Sought: the thickness of a film with (110) faces that gives CdSe (zinc blende) a band gap of 1.22 eV ± 0.02 eV. Method: PBEsol. Program: GPAW. Calculations are available only at 6.5, 8.6, 10.8 and 12.9 Å.

Run 1: 8.6 Å, result 1.35 eV. Too high, and with a single point the direction is undetermined. A second run at 6.5 Å yields 1.46 eV. Since the result moved away from the target, the search turns to the other side, 10.8 Å, giving 1.21 eV. This is within the tolerance of the target, and the search ends.